## Matching a target lattice parameter b in Si3Ge3N8 (Pm) through the share of Si replaced by Sn

The question is at which share of Si replaced by Sn the lattice parameter b of Si3Ge3N8 (Pm) reaches 3.1580 Å, within 0.0100 Å. I answered it with calculations using PET-OMAD-S in UPET 0.3.1. The available runs are at 0, 33.3, 66.7 and 100 %, and computing at any other setting was not possible.

First try: 33.3 %, which gives 3.0784 Å. Since the value is too low and a single point gives no direction, I tried 0 % next, which gives 2.9965 Å. Drawing a straight line through the last two points puts the target near 66 %. At 66.7 %, the closest setting available, the result is 3.1555 Å. That is within tolerance of the target, so the search stops here.

For reference, this table lists every run from the steps above, in order.

| share replaced (%) | b (Å) |
|---|---|
| 33.3 | 3.0784 |
| 0 | 2.9965 |
| 66.7 | 3.1555 |